Which of 11 crystals that contain lead has a maximum zone-centre phonon frequency without LO shift of 395.4 cm⁻¹, within 20.0 cm⁻¹? The maximum zone-centre phonon frequency without LO shift is calculated with LDA in SIESTA, one candidate at a time.

We start from earlier calculations of the mean nearest-neighbour distance. The table gives it for every candidate.

| candidate | structure | mean nearest-neighbour distance (Å) |
|---|---|---|
| Ba2TiPbO6 | Fm-3m | 2.154 |
| TaPb2BiO6 | Fm-3m | 2.194 |
| SnPbC2 | P-4m2 | 2.209 |
| GeSnPb2 | P-4m2 | 2.787 |
| CdPbS2 | R-3m | 2.755 |
| Ga3Pb2S2 | R-3m | 2.812 |
| Ge2Pb3C | I-4m2 | 2.546 |
| InPbTe | R-3m | 2.868 |
| AlPbTe | R-3m | 2.701 |
| SnPb2Se3 | Immm | 3.000 |
| PbO2 | rutile | 2.171 |

We rely on a trend seen in crystals that contain lead. There, the maximum zone-centre phonon frequency without LO shift is mostly lower when the mean nearest-neighbour distance is larger. The trend applies only to crystals that contain lead.

1. We start with Ga3Pb2S2, which gives 207.4 cm⁻¹.
2. Since the result is too low, the next choice is Ge2Pb3C, with a smaller mean nearest-neighbour distance of 2.546 Å. The calculation gives 403.5 cm⁻¹.

This is within the tolerance. The search is complete.